Choosing the shear strain between [100] and [001] that gives Si5Ge (Imm2) a wanted band gap

The question here is at which shear strain between [100] and [001] the band gap of Si5Ge (Imm2) reaches 0.87 eV, within 0.02 eV, and we answer it with GLLB-SC calculations in GPAW. The geometries used here come from an earlier relaxation with r2SCAN. Now, runs can be done at 0, +1.2, +2.4 and +3.6 %, but not at any other setting.

We start at +2.4 %, which gives 0.81 eV.

The value falls short, and with only one point we don't know which way to go. A second run at +1.2 % gives 0.91 eV. Neither neighbouring setting does the job. The result for +1.2 % and the one for +2.4 % bracket the target of 0.87 eV, but both are outside the tolerance, so the search stops without a match. The nearer one is +1.2 %, at 0.91 eV, and interpolating linearly between them puts the target at about +1.7 %.